### Selecting from crystals of space group P2_1 that contain germanium by volume per atom

This search covers 10 crystals of space group P2_1 that contain germanium and targets a volume per atom of 14.456 Å³ within 0.200 Å³. The volume per atom is calculated for each candidate in turn, with PET-OMat-S in UPET.

Each candidate's mean atomic mass is already available, as shown below.

<table>
<tr><th>candidate</th><th>mean atomic mass (u)</th></tr>
<tr><td>CoReGe2</td><td>98</td></tr>
<tr><td>NiRuSiGe</td><td>65</td></tr>
<tr><td>CoNiSiGe</td><td>55</td></tr>
<tr><td>Ni2SiGe</td><td>55</td></tr>
<tr><td>Mg2SiGeN4</td><td>26</td></tr>
<tr><td>CoPdSiGe</td><td>67</td></tr>
<tr><td>Pd2SiGe</td><td>78</td></tr>
<tr><td>Co2SiGe</td><td>55</td></tr>
<tr><td>CoPtSiGe</td><td>89</td></tr>
<tr><td>Pd4Si3Ge</td><td>73</td></tr>
</table>

Earlier results for crystals of space group P2_1 that contain germanium show that those with a higher mean atomic mass mostly have a larger volume per atom, which guides our choice among them.

The first candidate is Pd2SiGe, with a volume per atom of 15.506 Å³. To bring the value down, the search moves to a lower mean atomic mass and takes CoNiSiGe (55 u), which gives 11.951 Å³. Fitting a straight line to the last two results gives a mean atomic mass near 71 u. Running Pd4Si3Ge, at 73 u, yields 15.453 Å³. By a linear estimate the target lies at a mean atomic mass of about 68 u. CoPdSiGe (67 u) is the nearest candidate left and gives 13.819 Å³. The search closes here with no crystal found. Based on the results and the search rule, the wanted crystal should have a mean atomic mass between 67 u and 73 u. No remaining candidate lies there, and the nearest value came from CoPdSiGe, with 13.819 Å³.